# Matching a required elastic constant C12 within a set of crystals of space group P3m1

Here the search runs over 14 crystals of space group P3m1. The aim is an elastic constant C12 of 30.0 GPa, within 3.0 GPa, and each candidate is calculated separately with PET-MAD-S 1.6 in UPET. We begin from the volume per atom of the candidates, available from earlier calculations and listed below.

\begin{tabular}{lr}
\hline
candidate & volume per atom (Å³) \\
\hline
Mg4TeSe2S & 27.085 \\
Al4SbAs3 & 24.518 \\
In2SbP & 30.121 \\
CdHgSeS & 27.507 \\
Ti3Ta2NbC6 & 10.685 \\
Zn4TeSe2S & 23.354 \\
Ge2Pb9C & 34.365 \\
Mg5Cd3S8 & 23.690 \\
Hg3TeSeS & 30.376 \\
Si2Sn3Pb3 & 33.449 \\
Al3Ga3AsP5 & 20.814 \\
Al2Ga2SbAs3 & 24.349 \\
Nb2Mo2P3C & 14.018 \\
Ga2BSb2As & 23.104 \\
\hline
\end{tabular}

Among crystals of space group P3m1, a larger volume per atom has mostly gone together with a lower elastic constant C12 in earlier results, and the search makes use of this. We begin with Zn4TeSe2S and obtain 42.1 GPa. The result lies above the target. We therefore turn to a crystal with a larger volume per atom, namely Mg4TeSe2S (27.085 Å³), and obtain 36.1 GPa. A straight line through the last two results puts the target at a volume per atom of about 30.878 Å³. Of the remaining candidates, Hg3TeSeS comes nearest, at 30.376 Å³, and it gives 33.6 GPa. Since the value is too high, the next candidate is Si2Sn3Pb3, with a larger volume per atom of 33.449 Å³. Its result is 30.2 GPa. Since the result is within the tolerance, the search has found its crystal.